### Finding the biaxial strain in the (001) plane that gives SiGeO4 (Cmmm) a chosen density

What biaxial strain in the (001) plane gives SiGeO4 (Cmmm) a density of 5.030 g/cm³, within 0.020 g/cm³? PBE+D3 calculations in CP2K 2026.2 provide the answer. Calculations are available only at -1.5, 0, +1.5 and +3 %.

The first result, at +3 %, is 4.928 g/cm³.

The value so far is too low. Since stretching a crystal usually lowers its density, the next setting is +1.5 %, which gives 5.038 g/cm³.

This meets the target of 5.030 g/cm³ within the tolerance after two runs.

Between the runs, exactly 5.030 g/cm³ corresponds to about +1.61 %.